The task is to find the biaxial strain in the (110) plane that brings the volume per atom of FeSi (P2_13) to 10.454 Å³, within 0.030 Å³. Each run uses PBEsol in VASP. Runs are possible at -4.5, -3, -1.5 and 0 % only.

Starting at −3 %, the calculation gives 10.259 Å³. The value so far is too low. Since stretching a crystal usually gives it more volume, the search moves to −1.5 %, which gives 10.471 Å³. With this result inside the tolerance, the search concludes after two runs.